The question is: what share of O replaced by S brings the lattice parameter c of LiAgO (I4/mmm) to 4.50 Å, to within 0.04 Å? The calculations use PBE in the unnamed code. For this question, the set of allowed settings is fixed: 0, 25, 50, 75 and 100 %.

At 0 %, the first run gives 3.82 Å. The result of the first run, made at the edge of the range of settings, was below the target. This leaves settings on one side only. Of these, 25 % is run next, with the result 3.97 Å.

Continuing in the same direction, we run at 50 %. The result is 4.13 Å. The target is not yet reached, but the direction is correct. The next setting is 75 %, which gives 4.50 Å. No further runs are needed, because this value is within the tolerance. In total, the search took four runs.